Runs with PBE in the unnamed plane-wave code were used to locate the share of O replaced by N at which the lattice parameter c of Si2GeO6 (C2) equals 5.6036 Å to within 0.0020 Å. Runs are restricted to the following settings: 0, 2.78, 4.17 and 16.67 %.

A first calculation at 2.78 % returns 5.5776 Å. This falls short of the target. A second run at 4.17 % is needed to see which way to move, and it gives 5.5796 Å. A linear estimate from the last two points puts the target near 20.9 %. The closest setting that can be run is 16.67 %, and it gives 5.6043 Å. That result is within the tolerance of the target, which ends the search.